Among 12 lead-doped crystals, one is sought whose substitution energy equals 4.397 eV to within 0.200 eV. Candidates are calculated in turn with PBEsol, using Quantum ESPRESSO.

The distance to the site's neighbours of each candidate, known from earlier calculations, is listed in the table below.

```
candidate  crystal structure                                                                defect  mean distance to neighbours (Å)
Al2AsP                   R3m  Pb-doped, +0.5% biaxial strain in the (0001) plane, cell of 28 atoms                             2.71
Nb3In                  Pm-3n                                            Pb-doped, cell of 32 atoms                             2.96
CoMoSi          half-Heusler                                            Pb-doped, cell of 24 atoms                             2.54
LaCrO3                  R-3c                                            Pb-doped, cell of 40 atoms                             2.71
AlGaIn2O6              P-6m2                                            Pb-doped, cell of 30 atoms                             2.32
TaVC2                   R-3m                                            Pb-doped, cell of 28 atoms                             2.31
Al3Ga3PN5               P3m1                                            Pb-doped, cell of 36 atoms                             2.43
Li2AlAg                F-43m                                            Pb-doped, cell of 32 atoms                             2.82
SrTiO3      cubic perovskite                                            Pb-doped, cell of 35 atoms                             2.78
Na3CaYSe4              P-43m                                            Pb-doped, cell of 36 atoms                             2.87
Li2InPd                F-43m                                            Pb-doped, cell of 32 atoms                             2.77
Na2TaO3                 C2/m                                            Pb-doped, cell of 36 atoms                             2.49
```

Earlier results for lead-doped crystals show that those with a larger distance to the site's neighbours mostly have a lower substitution energy. This guides the choice of candidates.

Starting with Pb-doped TaVC2, one obtains a substitution energy of 8.424 eV. Being too high, this result points to a crystal with a larger distance to the site's neighbours. The choice falls on Pb-doped Al2AsP (2.71 Å), which yields 2.312 eV. On a linear estimate from the two most recent results, the target corresponds to a distance to the site's neighbours near 2.57 Å. The closest remaining candidate is Pb-doped CoMoSi, at 2.54 Å. Its result is 0.618 eV. The calculation for Pb-doped CoMoSi does not follow the rule of thumb, as the result moves away from the target. Other factors besides the distance to the site's neighbours are evidently involved, and further candidates are considered. As the result falls short of the target, the next candidate should have a smaller distance to the site's neighbours. Pb-doped Al3Ga3PN5, with 2.43 Å, gives 4.728 eV. A straight line through the preceding two results points to a distance to the site's neighbours of about 2.44 Å. The candidate nearest this value is Pb-doped Na2TaO3 (2.49 Å), for which 4.360 eV is obtained. This crystal therefore meets the requirement, and the search ends.